## A chosen electron affinity sought among films with (010) faces that contain oxygen

A crystal with an electron affinity of 4.071 eV, within 0.100 eV, was sought among 13 films with (010) faces that contain oxygen. The electron affinity was calculated for one candidate after another with PBE in GPAW 26.7.0. All structures used here had first been relaxed with PBEsol.

Listed below is the band gap of each candidate, taken from earlier calculations.

```
candidate      crystal structure                     film  band gap (eV)
Hf2In2O7(010)               C2/m                    4.5 Å           2.44
SiO2(010)                     Cc                   13.1 Å           1.73
SnSiO4(010)                 Cmmm                    6.4 Å           1.64
SrSnO2(010)               P2_1/m                    8.9 Å           2.00
Hf3TiO8(010)                Immm                   10.1 Å           2.23
ZrSi3O8(010)                Cmmm                    9.5 Å           2.06
Hf2TiO6(010)                   –   8 Å, Ti at the surface           2.25
TiSnO4(010)                 Cmmm                   13.3 Å           1.93
ZnCdSnO4(010)                  –  10 Å, Zn at the surface           1.05
TaAlO4(010)                 Pbcn                   16.9 Å           3.12
Au2O3(010)                  Fdd2                   12.8 Å           0.25
SiGeN2O(010)                  Cc                    5.6 Å           2.10
Ta2O5(010)                     –   13 Å, O at the surface           0.78
```

Earlier results for films with (010) faces that contain oxygen show that those with a larger band gap mostly have a smaller electron affinity, and this was used to guide the choice of candidates. The first candidate taken was SiO2(010), and its electron affinity came out as 4.441 eV. The result exceeded the target, and TiSnO4(010), whose band gap was 1.93 eV, was chosen for its larger band gap. It gave 5.366 eV. The result for TiSnO4(010) moved away from the target, against the rule of thumb, so the band gap is not all that counts. The search was continued. To bring the result down, Hf2In2O7(010) was taken next, as its band gap of 2.44 eV is larger. It gave 4.046 eV. The target of 4.071 eV is met within the tolerance, so this crystal is the one that was sought.